The mean nearest-neighbour distance of Ba4BiSb (I4mm) and the share of Ba replaced by Sr needed to reach a given value

We now ask at which share of Ba replaced by Sr the mean nearest-neighbour distance of Ba4BiSb (I4mm) reaches 3.3859 Å, to within 0.0070 Å, and we answer this with calculations using PBEsol in VASP 6.6.1. In answering this, we are restricted to the settings at which a run can be made, namely 0, 25, 50, 75 and 100 %.

Our first run is made at 0 % and returns 3.5505 Å.

A value that is too high at an end of the range tells us which way to go, since settings exist on one side only. The next step is 50 %, and this run gives 3.4630 Å.

A straight line through the last two runs reaches the target at about 94 %. The nearest available setting is 100 %, which gives 3.3648 Å.

Since the target falls between the values found at 50 % and 100 %, the next run is at 75 %, in between, and it yields 3.3831 Å.

Since this is within the tolerance of the target, the search ends at this point.